Biaxial strain in its plane as a means of setting the mean nearest-neighbour distance of ZrTi3P2Te4 (single layer)

The aim is to find the biaxial strain in its plane that brings the mean nearest-neighbour distance of ZrTi3P2Te4 (single layer) to 2.6389 Å with a tolerance of 0.0020 Å. Calculations are carried out at the PBEsol level in VASP. No settings other than 0, +1.5, +3 and +4.5 % were included in the calculations.

At 0 %, the first run returns 2.5954 Å. The result to date is too low. It is established that stretching a crystal usually moves its atoms apart, so the search continues with +3 %, for which a value of 2.6233 Å is obtained. A linear estimate based on the last two runs places the target near +4.7 %. The closest setting available is +4.5 %, which yields 2.6383 Å. The target is reproduced within the tolerance, and the search terminates at this point.

A chronological summary of all runs discussed above is provided in the table that follows.

| strain (%) | mean nearest-neighbour distance (Å) |
|---|---|
| 0 | 2.5954 |
| 3 | 2.6233 |
| 4.5 | 2.6383 |